The aim was to find the strain along a shortest lattice vector under uniaxial stress that brings the band gap of W2MoSeS5 (single layer) to 1.77 eV, within 0.01 eV. The calculations used PBEsol in GPAW 26.7.0. Calculations are available only at -1, -0.5, 0, +0.5 and +1 %.

The first run, at 0 %, gave 1.75 eV. The value was too low, but one run cannot show the direction. We therefore ran a second calculation at +0.5 % and obtained 1.72 eV. A straight line through the last two runs reaches the target at about −0.33 %. The nearest available setting is −0.5 %, which gave 1.77 eV. This meets the tolerance. In total, the search required three runs.